The aim was to find the biaxial strain in the (10-10) plane for which the Fermi velocity of LiMoN2 (R3m) equals 3.027 ×10⁵ m/s within 0.007 ×10⁵ m/s. All runs used PBEsol in VASP. Structural relaxation had been carried out beforehand using PBE. Calculations are available only at the following settings: -1, 0, +1 and +2 %.

We began at +1 %, which yields 2.933 ×10⁵ m/s. This is too low, and since the direction of change is not yet known, a second run was made at +2 %. It gives 2.885 ×10⁵ m/s.

From a linear estimate based on the last two runs, the target should be reached near -1.0 %. The run at -1 %, the nearest available setting, gives 3.025 ×10⁵ m/s. With the target of 3.027 ×10⁵ m/s reproduced within the tolerance, the search is complete.